## Dependence of the mean nearest-neighbour distance of Lu2Al8Co (P4/mmm) on pressure

This section determines the pressure at which the mean nearest-neighbour distance of Lu2Al8Co (P4/mmm) reaches 2.62 Å, within 0.01 Å. The question is answered by calculations with PBEsol in VASP. Calculations can be performed only at the following settings: 0, 3, 6 and 12 GPa.

The starting point is 0 GPa, which gives 2.70 Å.

It is known that pressure usually brings the atoms closer together. As the value at this stage is too high, the search proceeds to 3 GPa, which gives 2.68 Å.

A straight line fitted to the last two values meets the target at approximately 12.0 GPa. The run at 12 GPa, the setting closest to this estimate, returns 2.62 Å.

The result is therefore close enough to the target of 2.62 Å, and the search ends after three runs.